Task: among 11 films that contain selenium, find one whose surface energy is 0.572 J/m², within 0.009 J/m². Candidates are computed one after another. We use PET-OMat-S+D3(BJ) in UPET. From earlier calculations we have the following mean nearest-neighbour distances.

```
candidate             crystal structure    film  mean nearest-neighbour distance (Å)
Mg4TeSe3(010)                        Cm   4.3 Å                                2.546
Hg5Te3Se2(100)                       C2  20.5 Å                                2.670
Zn2SeS(100)                      Pmn2_1   5.8 Å                                2.321
Cd2HgTe2Se(11-20)                  P3m1   9.0 Å                                2.707
InAgSe2(110)                      I-42d   8.6 Å                                2.578
BiSbSe3(010)                         Cc  11.2 Å                                2.698
Mg2Zn3SnSe3S3(10-10)               P31m  18.1 Å                                2.422
ZnCd3Te2Se2(11-20)                 P3m1   6.7 Å                                2.618
Zn4CdSe5(100)                     I-4m2   4.0 Å                                2.414
MgZnSe2(11-20)                     P3m1   8.2 Å                                2.451
MgSe(11-20)                    wurtzite   4.2 Å                                2.516
```

Among films that contain selenium, a larger mean nearest-neighbour distance mostly goes with a lower surface energy. Earlier results show this. We use it to pick the next candidate. The first calculation is for Zn4CdSe5(100). It yields 0.441 J/m². The value falls short of the target. We pick a smaller mean nearest-neighbour distance. Zn2SeS(100) has 2.321 Å and yields 0.567 J/m². This crystal fits. The search is complete after two runs.